Candidates for a given formation energy from crystals that contain silver

This search covers 12 crystals that contain silver. The target is a formation energy of −0.42 eV/atom, within 0.08 eV/atom. PBE calculations in the unnamed code are run for one candidate at a time.

The mean nearest-neighbour distance of each candidate is known from earlier calculations. The values are listed below.

| candidate | structure | mean nearest-neighbour distance (Å) |
|---|---|---|
| AgAuPdBi | R-3m | 2.935 |
| InAgO | Cmme | 2.165 |
| In2CuAgSe4 | I-4 | 2.527 |
| DyAgO2 | I4_1/amd | 2.334 |
| AgAuPd2 | C2/m | 2.848 |
| Li2AgF5 | Cmcm | 1.898 |
| NiCuAg4Ge2 | Pmm2 | 2.698 |
| Ag3SI | R3 | 2.657 |
| Zn3Ga2Ag3 | Pmm2 | 2.769 |
| Ag3AuAs4O12 | C2 | 1.790 |
| In3Cu2Ag2Sn | Pmm2 | 2.736 |
| CuAgSn8 | C222 | 2.817 |

For crystals that contain silver, earlier results link the mean nearest-neighbour distance and the formation energy. Where the mean nearest-neighbour distance is larger, the formation energy is mostly higher. This guides the selection.

The search begins with NiCuAg4Ge2, which gives a formation energy of 0.12 eV/atom. The result exceeds the target. So we choose In2CuAgSe4, whose mean nearest-neighbour distance is smaller at 2.527 Å. Its result is −0.43 eV/atom. This crystal fulfils the target of −0.42 eV/atom. The search is complete.